The task is to find, among 9 crystals of space group P4/mmm, one with a Fermi velocity of 4.33 ×10⁵ m/s ± 0.20 ×10⁵ m/s. The candidates are calculated one after another with LDA in CP2K 2026.2. The following table gives the known mean atomic mass of every candidate.

| candidate | mean atomic mass (u) |
|---|---|
| TiAlCo2 | 48.18 |
| ZnSnTeSe | 97.67 |
| TiGa | 58.80 |
| HgPbSeS | 129.71 |
| HgSnTeSe | 131.47 |
| CdSnTeSe | 109.42 |
| ScAgO2 | 46.21 |
| ZrAlC2 | 35.56 |
| InSnTe2 | 122.18 |

The choice is guided by a trend seen in earlier results for crystals of space group P4/mmm: where the mean atomic mass is higher, the Fermi velocity is mostly higher. The search begins with TiAlCo2, and the result is 2.91 ×10⁵ m/s. The last value is too low. Choosing a higher mean atomic mass leads to TiGa, with a mean atomic mass of 58.80 u, which gives 4.36 ×10⁵ m/s. This matches the target of 4.33 ×10⁵ m/s within the tolerance. The crystal sought has been found.